Among 9 films that contain tantalum, we look for a surface energy of 1.4 J/m² within 0.1 J/m². Candidates are run one after another, with r2SCAN in the unnamed code. Earlier calculations provide the following values of mean nearest-neighbour distance for the candidates.

| candidate | crystal structure | film | mean nearest-neighbour distance (Å) |
|---|---|---|---|
| ScTaO4(010) | P2/c | 17.0 Å | 1.937 |
| LiTaO3(11-20) | R3c | 10.3 Å | 1.889 |
| TaW(100) | Cmmm | 8.0 Å | 2.673 |
| TaNbN(100) | P4/nmm | 7.9 Å | 2.130 |
| Ta2NbO6(10-10) | P-3m1 | 6.3 Å | 1.946 |
| TiTaNb2C4(110) | P4mm | 6.6 Å | 2.136 |
| Ta8Pd(100) | I4/mmm | 14.4 Å | 2.795 |
| ZrTa2N3(10-10) | P-62m | 4.6 Å | 1.991 |
| LuTaO4(010) | Pc | 5.0 Å | 1.948 |

Among films that contain tantalum, mean nearest-neighbour distance and surface energy mostly rise together: a larger mean nearest-neighbour distance tends to mean a higher surface energy. This guides our choice.

For TaNbN(100), the first candidate, the surface energy is 2.6 J/m². Above target. LiTaO3(11-20) has a smaller mean nearest-neighbour distance, 1.889 Å, and gives 1.4 J/m². That is the crystal we were after. The search ends.